For ZnS (wurtzite), the goal is a volume per atom of 20.46 Å³ within 0.03 Å³, and the biaxial strain in the (0001) plane that gives it is sought through PBE calculations in VASP. The available settings were limited to -0.75, 0, +0.75 and +1.5 %.

With the setting at 0 %, the first result is 20.23 Å³.

So far the result is too low, and because stretching a crystal usually gives it more volume, the search moves to +0.75 %. There the calculation gives 20.44 Å³. This is within the tolerance, and the search ends after two runs.